Goal: among 14 crystals that contain antimony, one with a band gap of 2.03 eV, within 0.07 eV. Candidates run one by one with PBE0 in VASP 6.6.1. All structures had been relaxed with PBEsol before these calculations. Mean atomic mass is known for all candidates and listed here:

```json
[
  {"candidate": "YNiSb (half-Heusler)", "mean atomic mass (u)": 89.79},
  {"candidate": "Na3Sb (P6_3/mmc)", "mean atomic mass (u)": 47.68},
  {"candidate": "KZnSb (P-6m2)", "mean atomic mass (u)": 75.41},
  {"candidate": "Al6Sb2As3P (C2)", "mean atomic mass (u)": 55.10},
  {"candidate": "In6SbAs5 (P3m1)", "mean atomic mass (u)": 98.77},
  {"candidate": "Ga3Sb2P (Imm2)", "mean atomic mass (u)": 80.61},
  {"candidate": "Sb2O3 (Pccn)", "mean atomic mass (u)": 58.30},
  {"candidate": "Cs2CuSbF6 (P4/mmm)", "mean atomic mass (u)": 56.51},
  {"candidate": "Ga3SbAs2 (Imm2)", "mean atomic mass (u)": 80.13},
  {"candidate": "Sr2CaSbN (P4/mmm)", "mean atomic mass (u)": 70.22},
  {"candidate": "GaIn2Sb3 (I-4m2)", "mean atomic mass (u)": 110.77},
  {"candidate": "B2SbAs (P-4m2)", "mean atomic mass (u)": 54.58},
  {"candidate": "Al4SbAs2P (Pm)", "mean atomic mass (u)": 51.31},
  {"candidate": "In6SbAs4P (P3m1)", "mean atomic mass (u)": 95.11}
]
```

Among crystals that contain antimony, a higher mean atomic mass has mostly gone with a smaller band gap in earlier results. The choice follows this. Run 1 is Sb2O3, with band gap at 3.67 eV. The result is too high, so In6SbAs4P follows, its mean atomic mass higher at 95.11 u. Result 0.51 eV. The last two results, joined by a straight line, reach the target at a mean atomic mass of approximately 77.40 u. The next candidate is therefore KZnSb (75.41 u), giving 1.99 eV. It is within tolerance, so this is the crystal sought.